Looking among 12 crystals that contain nickel for a formation energy of -0.63 eV/atom within 0.08 eV/atom. Formation energy is calculated for one candidate at a time, with PBEsol in VASP. Known mean atomic mass of the candidates:

| candidate | structure | mean atomic mass (u) |
|---|---|---|
| NiPdRu2Si4 | Pm | 60 |
| MgSc4NiO8 | F-43m | 28 |
| MnFe2NiB2 | Fmm2 | 41 |
| TiNi2Pt | Heusler | 90 |
| NbNi3 | I4/mmm | 67 |
| NiRu2 | P4/nmm | 87 |
| TiMnNiO4 | Imma | 32 |
| Ni3Pt2RuSi3 | Amm2 | 84 |
| NiCu3Pt2 | Cm | 107 |
| FeNiB2 | Pmc2_1 | 34 |
| Co3Ni3Ru2 | P-4m2 | 69 |
| Ni2SiO4 | spinel | 30 |

For crystals that contain nickel, earlier results link a higher mean atomic mass mostly to a higher formation energy, which guides the next choice.

1. Beginning with MgSc4NiO8, the result is -3.01 eV/atom.
2. The result is too low, so TiNi2Pt follows, its mean atomic mass higher at 90 u. Result -0.49 eV/atom.
3. The last two results, joined by a straight line, reach the target at a mean atomic mass of approximately 87 u. The next candidate is therefore NiRu2 (87 u), giving 0.12 eV/atom.
4. The result for NiRu2 goes the wrong way. Mean atomic mass does not decide everything. Search goes on. To bring the result down, NbNi3 was tried, having a lower mean atomic mass of 67 u. It gives -0.33 eV/atom.
5. By a straight line through the last two points, the target lies near 54 u in mean atomic mass. NiPdRu2Si4 (60 u) is nearest and gives -0.64 eV/atom.

This is the crystal sought, found after five runs.